With r2SCAN in VASP 6.6.1, the minimum direct gap of 13 crystals of space group P-4m2 is calculated in turn to find one within 0.1 eV of 1.8 eV. All structures had first been relaxed, using PBEsol. Each candidate comes with a known mean atomic mass, listed below.

\begin{tabular}{lr}
\hline
candidate & mean atomic mass (u) \\
\hline
YInN2 & 57.94 \\
BeHgS2 & 68.43 \\
SiGe2Sn & 73.01 \\
Li12CrMoN8 & 15.60 \\
YAlN2 & 35.98 \\
RbTiCuN2 & 44.98 \\
AlIn5P6 & 65.58 \\
YGaN2 & 46.66 \\
Li4Ti2SiSnO10 & 23.90 \\
Ga2AsP & 61.34 \\
HgCdTe2 & 142.05 \\
ZrTiS4 & 44.56 \\
ZrSi3O8 & 25.29 \\
\hline
\end{tabular}

The choice is guided by earlier results for crystals of space group P-4m2: where the mean atomic mass is higher, values of minimum direct gap are mostly lower.

1. For ZrSi3O8, the first candidate, the minimum direct gap is 5.3 eV.
2. This is more than the target, which points toward a higher mean atomic mass. SiGe2Sn, with 73.01 u, gives 0.4 eV.
3. A linear estimate from the last two results points to a mean atomic mass of about 59.38 u. The nearest remaining candidate is YInN2, at 57.94 u, which gives 1.9 eV.

This crystal is the one looked for, found after three runs.